Which biaxial strain in the (110) plane gives MnCo (P4/mmm) a Fermi velocity of 3.623 ×10⁵ m/s, within 0.005 ×10⁵ m/s? Runs with PBEsol in Quantum ESPRESSO 7.5 settle it. The available settings are -3, -2, -1 and 0 %, and no others.

The first run, at 0 %, gives 3.509 ×10⁵ m/s. Since the first run, at an extreme setting, came out too low, the search can only move in one direction. -2 % is next and yields 3.626 ×10⁵ m/s. That meets the target 3.623 ×10⁵ m/s within the tolerance. Search complete after two runs.